Finding the biaxial strain in the (11-20) plane that gives ScGaN2 (P3m1) the wanted in-plane stress

Goal: find the biaxial strain in the (11-20) plane at which the in-plane stress of ScGaN2 (P3m1) is 4.609 GPa, give or take 0.500 GPa. The calculations are done with BLYP in SIESTA 5.4.2. Runs can only be done at the following settings: -2, -1, +1 and +2 %.

The first result, at −1 %, is −2.309 GPa. Given that more stretching needs more tensile stress, and with the last value too low, the search moves on to +1 %. That run gives 2.318 GPa. A straight line through the last two runs reaches the target at about +2.0 %. The nearest available setting is +2 %, which gives 4.674 GPa. With that, the result is inside the tolerance and no further runs are needed.